### Searching crystals of space group Cm for a chosen minimum direct gap

To find a crystal with a minimum direct gap of 0.520 eV, within 0.080 eV, among 13 crystals of space group Cm, we calculate the minimum direct gap of the candidates one by one, with PBEsol in GPAW 26.7.0. Earlier calculations give the mean nearest-neighbour distance of each candidate, as listed below.

| candidate | mean nearest-neighbour distance (Å) |
|---|---|
| Pb4TeS3 | 2.83 |
| Al5InAs6 | 2.47 |
| Al3InAs4 | 2.47 |
| AlGa5As6 | 2.46 |
| Si9Ge | 2.36 |
| AlInO3 | 1.90 |
| Y2HfSiO7 | 1.86 |
| Al5SbAs4 | 2.48 |
| Sc3SbTe3Se3 | 2.73 |
| Hf2Sn2SeS7 | 2.54 |
| Ti2SnPb3O9 | 2.03 |
| Cs2Ge2I3Br3 | 2.93 |
| NaLiY2Te4 | 2.99 |

For crystals of space group Cm, earlier results suggest that where the mean nearest-neighbour distance is larger, the minimum direct gap is mostly smaller. That points us toward the next candidate. We start with Y2HfSiO7, which gives 4.765 eV. The result exceeds the target. Next comes Cs2Ge2I3Br3, with a larger mean nearest-neighbour distance of 2.93 Å, and it gives 0.457 eV. The search is complete after two runs, since this crystal meets the requirement.